Target: a density of 8.58 g/cm³ for HgI (I4/mmm), give or take 0.05 g/cm³. The setting to find is the pressure. Calculations are done with r2SCAN+D3(BJ) in VASP 6.6.1. The available settings are 0, 1, 2 and 3 GPa. There are no runs at any other setting.

Starting point: 2 GPa, which gives 8.32 g/cm³. Current value: too low. The physics says that pressure raises the density, so the next setting is 3 GPa, and it yields 8.59 g/cm³. This lies within the tolerance of the target, and the search is done.